Finding a crystal with a set formation energy among crystals that contain molybdenum

The task was to find, among 10 crystals that contain molybdenum, one whose formation energy was -0.4785 eV/atom within 0.0400 eV/atom. Candidates were calculated one at a time with PBEsol in the unnamed code. The mean nearest-neighbour distance of each candidate was known from earlier calculations:

| candidate | structure | mean nearest-neighbour distance (Å) |
|---|---|---|
| Hf2NbMoN4 | I-4m2 | 2.198 |
| TaMo2CN2 | P-6m2 | 2.181 |
| TiCo6Mo | P-6m2 | 2.438 |
| TaPtMo2 | P4_2/mmc | 2.572 |
| PdMoSi2 | P2_1 | 2.459 |
| CoNi2PtMo4 | P4/mmm | 2.608 |
| Hf3CrMo2N6 | P3m1 | 2.180 |
| AgMo | CsCl type | 2.751 |
| NbAl6Mo | Cmmm | 2.666 |
| WMo2N3 | Cmc2_1 | 2.153 |

The choice was guided by earlier results for crystals that contain molybdenum: a larger mean nearest-neighbour distance mostly went with a higher formation energy.

The first candidate was TaMo2CN2, with a formation energy of -0.7327 eV/atom.

Too low: the next choice was Hf2NbMoN4, whose mean nearest-neighbour distance was larger at 2.198 Å. The result was -1.3000 eV/atom.

For Hf2NbMoN4, the value went the wrong way, which showed that the mean nearest-neighbour distance was not the only factor. We carried on. Since the result was too low, we chose TaPtMo2, with a larger mean nearest-neighbour distance of 2.572 Å. It gave -0.2180 eV/atom.

Following a straight line through the last two points to a mean nearest-neighbour distance of about 2.482 Å, we chose PdMoSi2 (2.459 Å). The result was -0.4868 eV/atom.

This was the crystal the search had been looking for, found after four runs.